This search seeks the strain along [100] under uniaxial stress at which the mean nearest-neighbour distance of W3MoS8 (Imm2) equals 2.415 Å within 0.001 Å, computed with GFN1-xTB in tblite. The accessible settings are restricted to -3, -2, -1 and 0 %.

The first run, at 0 %, gives 2.418 Å. The result so far is too high. Given that stretching a crystal usually moves its atoms apart, -2 % is run next and yields 2.411 Å.

A linear estimate from the last two runs points to about -0.9 %. We run the nearest setting, -1 %, and obtain 2.415 Å. The result lies within tolerance, so the search stops after three runs.